Which of 8 crystals of space group Fmm2 has a density of 3.201 g/cm³, within 0.100 g/cm³? We calculate the density for one candidate at a time with PBEsol in the unnamed code.

The mean atomic mass of each candidate is already known and is listed below.

```
candidate      mean atomic mass (u)
Ca2Zr2S3O3                    40.68
Ca2V2S3O3                     32.62
Ca2Ti2SO5                     28.79
Ca2Hf2S3O3                    58.13
Ca2Ti2S5O                     35.22
Ca2Ti2S3O3                    32.01
Ba2CaTi4PbO12                 45.27
CuAg6Pd5Sn4                  107.36
```

Within crystals of space group Fmm2, earlier results show the mean atomic masses and densities mostly rising together, with a higher mean atomic mass usually meaning a higher density. This is what guides our choice.

Starting with Ca2Hf2S3O3, we get 5.556 g/cm³. The result is above the target, so we pick a crystal with a lower mean atomic mass. Ca2Ti2S5O, at 35.22 u, gives 3.241 g/cm³. This is the crystal we were looking for, and the search ends here.